Target for NbW2MoS8 (Pmm2): density of 6.51 g/cm³, tolerance 0.02 g/cm³. The setting varied is biaxial strain in the (010) plane. Calculations use PBE+D3(BJ) in VASP. The grid of settings is fixed at -1, 0, +1 and +2 %, so every run has to use one of these.

Starting at 0 %: 6.39 g/cm³. As stretching a crystal usually lowers its density, a value that is too low calls for a step toward −1 %. That run gives 6.50 g/cm³. 6.50 g/cm³ at −1 % is within tolerance. Search closed after two runs.